### Finding the biaxial strain in the (0001) plane for a target density in Mn3TeO6 (R-3)

Calculations with PBE in VASP are used to find a suitable biaxial strain in the (0001) plane for Mn3TeO6 (R-3). The target is a density of 5.181 g/cm³. The tolerance is 0.010 g/cm³. Only the settings -2, -1, 0, +1 and +2 % are available for runs.

A first calculation is made at 0 %. It returns 5.155 g/cm³. The current value is too low. It is known that stretching a crystal usually lowers its density. The search therefore moves to −1 %, which gives 5.204 g/cm³. The results for the neighbouring settings −1 % and 0 % enclose the target of 5.181 g/cm³. Both lie outside the tolerance. The workflow reports −1 % as the closest, with 5.204 g/cm³. A straight line through the two results crosses the target at about −0.5 %.